The question is at which pressure the volume per atom of Al2Ge2Te5 (P-3m1) reaches 25.10 Å³, within 0.10 Å³, and rev-vdW-DF2 calculations in VASP are used to find it. Runs are only possible at 0, 1, 2 and 4 GPa, so the answer has to come from one of those settings.

The first run, at 1 GPa, gives 26.49 Å³.

Because pressure lowers the volume per atom, a result that is too high points toward 2 GPa. Running that setting gives 25.95 Å³.

From a straight line through the last two runs, the target should be met at around 3.6 GPa. The closest setting is 4 GPa, and it gives 25.05 Å³.

This is close enough to the target of 25.10 Å³, and the search ends after three runs.